## Finding the right biaxial strain in the (001) plane for the strain normal to the plane of BiSCl (Pnma)

The goal is to find the biaxial strain in the (001) plane at which the strain normal to the plane of BiSCl (Pnma) comes to 0.615 %, give or take 0.200 %. The tool for this is LDA, run in CP2K. Runs were possible at a fixed set of values, namely -1, -0.5, +0.5 and +1 %.

We start at −1 %. The result is 1.534 %. The result is too high. Basic physics says that a crystal that is stretched in a plane usually gets thinner across it. This makes +0.5 % the sensible next setting. It returns −0.777 %. By a linear estimate, the target lies near −0.40 %. The next run uses the closest setting, −0.5 %. It returns 0.721 %. This result is close enough to the target of 0.615 %. The search is over after three runs.

For reference, the following table collects each run from the text in its original order.

| strain (%) | normal strain (%) |
|---|---|
| −1 | 1.534 |
| 0.5 | −0.777 |
| −0.5 | 0.721 |